The volume per atom across crystals of space group P-1 and a match to the target

Here is how I searched 14 crystals of space group P-1 for a volume per atom of 33.15 Å³, to within 0.80 Å³. Each candidate was calculated separately with PBE in VASP 6.6.1.

Here are the candidates with their mean atomic mass, which I had beforehand:

| candidate | mean atomic mass (u) |
|---|---|
| Na3AlO3 | 21 |
| K4TeBr2 | 63 |
| Tl | 204 |
| Sn | 119 |
| Si3N2 | 22 |
| Mg3Cd2S5 | 46 |
| KZnF3 | 32 |
| Al | 27 |
| ScIn4 | 101 |
| Sr4GeN4 | 53 |
| MoH4 | 20 |
| Li2H | 5 |
| WCl4F2 | 52 |
| ScPb | 126 |

I chose with one rule in mind: for crystals of space group P-1, earlier results show the mean atomic mass and the volume per atom mostly rise together, so a higher mean atomic mass points to a larger volume per atom.

For Mg3Cd2S5, my first calculation, I got 19.24 Å³. Too low. Next I took ScPb, whose mean atomic mass is higher (126 u), and got 25.49 Å³. As the last result was too low, the search moved to a higher mean atomic mass and took Tl (204 u), giving 32.63 Å³. So this one fits, and I did not need to look further.